### Which of the crystals that contain tellurium has the density we want

Which of 14 crystals that contain tellurium has a density of 6.6 g/cm³, within 0.1 g/cm³? To find out, we run PBE+D3 calculations in CP2K 2026.2, one candidate per run.

Already known for each candidate is its mean atomic mass, shown below.

| candidate | mean atomic mass (u) |
|---|---|
| TeSe3 (Im-3m) | 91.1 |
| BiTe (P-3m1) | 168.3 |
| Cd3HgTe4 (P-43m) | 131.0 |
| BiSbTe2Se (C2/m) | 133.0 |
| Cd3Te2Se (Imm2) | 111.9 |
| HgTe (wurtzite) | 164.1 |
| Hg2TeSe (R3m) | 151.9 |
| KNaTe (half-Heusler) | 63.2 |
| NaTlSb2Te4 (C2/m) | 122.7 |
| InTe (NiAs type) | 121.2 |
| Zn6Te2Se3S (C2) | 76.4 |
| Cd2TeSe (P3m1) | 107.8 |
| SbTe3 (R3m) | 126.1 |
| Sn4Te2Se5S (P3m1) | 96.4 |

Going by earlier results for crystals that contain tellurium, those whose mean atomic mass is higher mostly have a density that is higher. That steers the next pick.

Starting with HgTe, we get a density of 7.6 g/cm³. The value is too high. A crystal with a lower mean atomic mass is taken next, BiSbTe2Se (133.0 u), and gives 6.8 g/cm³. If the change between the last two results were linear, the target would sit at a mean atomic mass of about 125.2 u. Among those left, SbTe3 is closest at 126.1 u. It gives 6.6 g/cm³. So the search ends at SbTe3, with 6.6 g/cm³, after three runs.